**Finding a crystal with a given shear modulus among crystals that contain platinum**

The search covers 11 crystals that contain platinum. Sought: a shear modulus of 14 GPa within 3 GPa, calculated with MACE-MPA-0 in MACE, one candidate per run.

Known volume per atom per candidate, taken from previous calculations:

| candidate | structure | volume per atom (Å³) |
|---|---|---|
| MnFe4Ni3Pt2 | Pm | 12.76 |
| PdPtW | Imm2 | 15.32 |
| Cu2Pt3 | P-3m1 | 15.36 |
| MnPdPtRu | Pmmm | 14.68 |
| Pt3PO4F3 | R3 | 17.32 |
| Pt4TeS7 | R3m | 21.75 |
| Al3NiCuPt | P3m1 | 13.23 |
| Al2CuPt | P2/m | 14.28 |
| TiPt2IrSi4 | Pm | 15.06 |
| Fe3CoNiPt | Amm2 | 12.42 |
| In2Cd3Pt3 | Pmm2 | 18.88 |

Earlier results for crystals that contain platinum show that a larger volume per atom mostly goes with a lower shear modulus. This guides the choice of the next candidate.

The first candidate, Fe3CoNiPt, gives 70 GPa.

The result is too high. The next candidate is Pt3PO4F3, with a larger volume per atom of 17.32 Å³. It gives 16 GPa.

The target was 14 GPa, and this crystal meets it. Search stopped after two runs.